Search among films that contain aluminium for a crystal with a specified ionisation energy

Among 10 films that contain aluminium, the aim was to find one with an ionisation energy of 5.74 eV within 0.03 eV. The ionisation energy was calculated for one candidate at a time with PBEsol in ABINIT. For each candidate, the band gap was already available from earlier calculations and is listed here.

\begin{tabular}{lrrr}
\hline
candidate & crystal structure & film & band gap (eV) \\
\hline
AlHO2(010) & Pnma & 5.7 Å & 4.419 \\
InAlN2(11-20) & P3m1 & 8.3 Å & 0.860 \\
AlBP2(11-20) & R3m & 3.5 Å & 1.537 \\
Al6SbAsP4(010) & Cm & 17.9 Å & 0.513 \\
Al2GaP3(010) & Imm2 & 11.6 Å & 1.162 \\
Al6SeC3S2(10-10) & – & 10 Å, Al at the surface & 1.533 \\
GaAlN2(11-20) & P3m1 & 7.9 Å & 2.165 \\
Al3GaP4(010) & Cm & 9.6 Å & 1.671 \\
AlGaSbP(11-20) & P3m1 & 6.1 Å & 0.382 \\
AlGaAsP(11-20) & P3m1 & 9.8 Å & 1.319 \\
\hline
\end{tabular}

Among films that contain aluminium, earlier results showed that the ionisation energy was mostly higher where the band gap was larger, and candidates were chosen accordingly.

Starting with Al2GaP3(010), we obtained 5.55 eV. Since the value fell short of the target, the next candidate had a larger band gap. This was Al6SeC3S2(10-10) (1.533 eV), which gave 4.86 eV. With Al6SeC3S2(10-10), the value departed from the target, contrary to the guide. Since the band gap was evidently not the only influence, more candidates were tried. Since the value fell short of the target, the next candidate had a larger band gap. This was GaAlN2(11-20) (2.165 eV), which gave 5.76 eV. This value agreed with the target of 5.74 eV within the tolerance, and the crystal was taken as the one sought.